Which biaxial strain in the (100) plane gives Ce2ZrO6 (Immm) a density of 6.72 g/cm³, within 0.01 g/cm³? This is found by calculation, with PBE in VASP. Runs are possible only at 0, +0.5, +1 and +1.5 %.

Starting at 0 %, the value comes out at 6.76 g/cm³. +1 % is tried next because the value so far is too high and stretching a crystal usually lowers its density. The result is 6.69 g/cm³. A straight line through the two latest points meets the target at roughly +0.57 %. Next is +0.5 %, the nearest available, giving 6.72 g/cm³. The run at +0.5 % gives 6.72 g/cm³, which meets the target of 6.72 g/cm³.